Question: at which strain along [0001] under uniaxial stress does the volume per atom of Ga4TeSe3 (P3m1) reach 25.69 Å³, within 0.02 Å³? Calculations with PBE+D3(BJ) in GPAW are used to find out. Calculations are limited to -0.5, 0, +0.5 and +1 %.

The first setting tried is 0 %, which gives 25.80 Å³. Stretching a crystal usually gives it more volume. With the value too high, that points to −0.5 % as the next setting. Result: 25.70 Å³. This meets the target of 25.69 Å³. Search ends.